It is asked which of 14 crystals of space group I4/mmm that contain oxygen has a minimum direct gap of 4.9 eV, within 0.2 eV. The minimum direct gap is calculated with HSE06@PBE in GPAW for one candidate at a time. The geometries had been obtained in advance by relaxation with r2SCAN.

The candidates are listed below together with their mean atomic mass, which is already known.

| candidate | mean atomic mass (u) |
|---|---|
| Ca4Bi2O | 84.9 |
| Bi2SeO2 | 105.8 |
| Ta2O5 | 63.1 |
| Sr2HfO4 | 59.7 |
| Sr4Sb2O | 87.1 |
| BaO2 | 56.4 |
| RbAgO | 69.8 |
| Ca2SiO4 | 24.6 |
| Hf2N2O | 80.2 |
| ZrHf2O6 | 60.5 |
| CsAgO | 85.6 |
| SnO2 | 50.2 |
| Cs2HgO2 | 99.7 |
| La2MgO4 | 52.3 |

The choice is guided by a trend seen in earlier results for crystals of space group I4/mmm that contain oxygen: among them, a higher mean atomic mass mostly goes with a smaller minimum direct gap. For the first candidate, Ca2SiO4, the calculation gives 7.2 eV. To lower the result, a crystal with a higher mean atomic mass is required, and ZrHf2O6, with 60.5 u, is selected. It gives 5.5 eV. A straight line through the last two points meets the target at a mean atomic mass of about 73.2 u. The candidate nearest to this among those left is RbAgO (69.8 u), which gives 3.0 eV. From a straight line through the two most recent results, a mean atomic mass of about 62.7 u is expected to meet the target. The next candidate is Ta2O5, whose mean atomic mass of 63.1 u comes closest, and the result is 3.5 eV. It is expected, on the evidence of the completed runs and of the search rule, that the wanted crystal has a mean atomic mass between 60.5 u and 63.1 u. No untried candidate is found in this interval, so the search ends here. Of the crystals computed, ZrHf2O6 came closest, with 5.5 eV.